Of 15 crystals that contain nitrogen, which reaches a longitudinal speed of sound of 5.82 km/s (tolerance 0.10 km/s)? Each candidate is calculated in turn with PET-MAD-S 1.6 in UPET. The mean atomic mass is already known for each candidate:

| candidate | mean atomic mass (u) |
|---|---|
| Al2GaInN4 (Pm) | 37 |
| Zr2N2O (I4/mmm) | 45 |
| YScInN3 (Imm2) | 48 |
| Nb3VC2N2 (P-6m2) | 48 |
| ZrHf5C5N (Cm) | 88 |
| Ti2MoCN2 (P3m1) | 39 |
| Sc3HfN4 (Pm-3m) | 46 |
| Hf5GeN8 (Pm) | 77 |
| Ta2Nb2CN3 (Cmmm) | 75 |
| NbVCN (P-6m2) | 42 |
| ZrHf4N5 (I4/mmm) | 88 |
| ZrHf4CN4 (R3m) | 87 |
| Al3In3Sb4N2 (P3m1) | 78 |
| Li5GaTeN2 (P4/mmm) | 29 |
| HfTaNbN3 (I4mm) | 82 |

The choice of candidate relies on earlier results for crystals that contain nitrogen, in which a higher mean atomic mass mostly came with a lower longitudinal speed of sound.

1. Starting with NbVCN, the longitudinal speed of sound comes out as 7.50 km/s.
2. The result is too high. The next candidate is Ta2Nb2CN3, with a higher mean atomic mass of 75 u. It gives 6.34 km/s.
3. A higher mean atomic mass should lower the result. Candidate HfTaNbN3 (82 u) gives 5.79 km/s.

The target was 5.82 km/s, and this crystal meets it. Search stopped after three runs.